### Searching among crystals of space group I-42m that contain phosphorus for a given band gap

Among 8 crystals of space group I-42m that contain phosphorus, the search is for a crystal with a band gap of 0.610 eV, within 0.060 eV, and the candidates are taken one by one and calculated with HSE06 using VASP 6.6.1. Structural relaxation had been performed earlier with r2SCAN, and the resulting crystal structures were used as they were.

The mean atomic mass of each candidate is already known and is listed in the table below.

```
candidate  mean atomic mass (u)
Ga4SbAsP2                    67
BeAl2SiP4                    27
In2CdSnP4                    73
Al3InP4                      40
In4SbAsP2                    90
Ga4AsPN2                     52
In2CdGeP4                    67
Al4SbAsP2                    46
```

The choice of candidates is guided by earlier results for crystals of space group I-42m that contain phosphorus, in which the band gap is mostly smaller where the mean atomic mass is higher.

The search opens with Al3InP4, for which the band gap comes to 2.384 eV.

Since this is too high, a crystal with a higher mean atomic mass is taken next: In4SbAsP2, with a mean atomic mass of 90 u, which gives 0.615 eV.

This is accordingly the crystal that the search set out to find.